We want the mean nearest-neighbour distance of LiAg (CsCl type) to come to 2.767 Å, give or take 0.004 Å, and we look for the share of Li replaced by Ca that does this. Each run is a PET-OMat-S calculation in UPET. The available settings are 0, 33.3, 66.7 and 100 %, and no others can be used for a run.

The first run, at 66.7 %, gives 3.074 Å. That is too high, and from a single run we cannot tell which way to go. A second run at 33.3 % gives 2.766 Å.

With this, we are within the tolerance of the target, and no further runs are needed. By interpolation, the setting for exactly 2.767 Å is about 33.4 %.